The question considered here is which thickness of a film with (110) faces brings the minimum direct gap of GaP (zinc blende) to 1.935 eV, to within 0.020 eV. It is answered by calculations in VASP 6.6.1 with r2SCAN. Runs were possible at 5.8, 9.7, 13.6 and 17.5 Å only, and the discussion below is confined to these settings.

As a starting point, the calculation at 17.5 Å gives 2.008 eV.

An extreme setting was chosen for the first run, and the result exceeds the target. Consequently the search is confined to one side of the range. The next run, at 9.7 Å, returns 1.935 eV. This lies within the tolerance, and the search therefore ends after two runs.